# Adjusting biaxial strain in the (0001) plane to reach a target density for Cd2TeSe (P3m1)

Using VASP with PBEsol, we determined which biaxial strain in the (0001) plane brings the density of Cd2TeSe (P3m1) to 5.65 g/cm³, allowing a deviation of 0.01 g/cm³. Runs are available at -1.6, -0.8, 0, +0.8 and +1.6 % and at no other settings.

Starting at 0 %, we obtain 5.74 g/cm³. Because stretching a crystal usually lowers its density, a result that is too high points towards +0.8 %. The calculation at that setting gives 5.69 g/cm³.

From the last two runs, a linear estimate puts the target at approximately +1.44 %. At +1.6 %, the closest available setting, the value is 5.64 g/cm³. As this falls within the tolerance, the search stops, having taken three runs in total.